Which of these 13 crystals that contain zinc has a band gap of 1.94 eV, within 0.10 eV? I answered this with HSEsol calculations in VASP 6.6.1, one candidate after another. Before these calculations I relaxed the structures with PBEsol.

The candidates and their mean atomic masses, which are already known:

```
candidate            mean atomic mass (u)
ZnCdO2 (P-4m2)                      52.45
Cu2ZnSnS4 (I-4)                     54.93
MgZn2Cd3Te6 (P3m1)                 104.82
Zn3HgTe2S2 (Cm)                     89.51
Zn6AsP2Br3 (P2)                     64.07
Zn4TeSe2S (Pm)                      72.39
ZnS (P6_3mc)                        48.72
Zn5TeS4 (I-4m2)                     58.27
MgSc2ZnAl2O8 (Imm2)                 25.83
ScZnInO4 (R3m)                      41.31
ZnO (rock salt)                     40.69
ZnSe (wurtzite)                     72.18
ZnTe (NiAs type)                    96.49
```

For crystals that contain zinc, earlier results suggest that the band gap is mostly smaller when the mean atomic mass is higher. I pick the next candidate with this in mind.

For Zn3HgTe2S2, the first candidate, I get 0.50 eV. The value falls short, so the next candidate is ZnSe, with the lower mean atomic mass of 72.18 u. I get 2.43 eV. The last two results define a straight line that reaches the target at a mean atomic mass of about 76.58 u. Of the candidates not yet calculated, Zn4TeSe2S (72.39 u) is closest, and its result is 1.91 eV. This crystal meets the target within the tolerance, and I stopped after three runs.